Using PET-MAD-S 1.6 in UPET, I calculate the transverse speed of sound of 12 crystals of space group P312 one at a time until one gives 3.717 km/s within 0.070 km/s.

The mean atomic mass of each candidate is already known and is listed below.

```
candidate	mean atomic mass (u)
Ti6V3WSi6	49.52
CdMoSiO6	36.94
LiMgAlF6	19.14
Ta6C2N	124.86
BaMoGeO6	44.66
CaTiMoO6	31.10
LiZnAlF6	23.70
Ta6CN2	125.08
SrMoGeO6	39.13
MoGePbO6	52.42
HfCdMoO6	53.65
CaMoGeO6	33.85
```

Among crystals of space group P312, those with a higher mean atomic mass have mostly shown a lower transverse speed of sound in earlier results. I relied on this when selecting candidates. I start with BaMoGeO6, whose transverse speed of sound comes out at 2.700 km/s. To bring the value up, I pick LiMgAlF6, with a lower mean atomic mass (19.14 u), and get 4.267 km/s. The last two results, joined by a straight line, suggest a mean atomic mass of about 28.10 u. I take CaTiMoO6 (31.10 u) as the nearest candidate left and get 3.484 km/s. A linear estimate gives a mean atomic mass of about 27.54 u. The nearest remaining candidate is LiZnAlF6 with 23.70 u, and its result is 3.548 km/s. I am ending the search without a match. From the results so far and the rule that guided the search, the crystal I want should have a mean atomic mass between 19.14 u and 23.70 u, but none of the untried candidates falls in that range. The closest result was that of LiZnAlF6, at 3.548 km/s.